Target: a volume per atom of 13.296 Å³ within 0.700 Å³, among 9 crystals that contain cadmium. Each candidate is calculated in turn with PBE in VASP. Already known for all candidates is the mean atomic mass:

```
candidate,mean atomic mass (u)
BaCdF4 (R-3m),54.29
Cd6SnTe6Se (Cm),116.98
Zn3CdO4 (P-43m),46.57
ZnCd2Ag4Pd (R-3m),103.51
HfZnCdGeO6 (R3),52.49
Zn5Cd2Te6S (R3m),96.38
Zn2CdNiO4 (Amm2),45.73
Ce2CdPt2Pb (Cm),165.00
Cd2SbI (R-3m),118.37
```

In earlier results for crystals that contain cadmium, the volume per atom is mostly larger where the mean atomic mass is higher. Candidates are chosen accordingly. The search starts with Ce2CdPt2Pb, whose volume per atom comes out as 24.756 Å³. Too high, hence a lower mean atomic mass. ZnCd2Ag4Pd, at 103.51 u, gives 17.844 Å³. A linear estimate from the last two results places the target near a mean atomic mass of 63.05 u. The closest remaining candidate is BaCdF4, at 54.29 u, giving 17.122 Å³. To bring the value down, Zn2CdNiO4 with a lower mean atomic mass (45.73 u) is calculated next: 13.865 Å³. The result is within the tolerance, and this crystal is the one sought.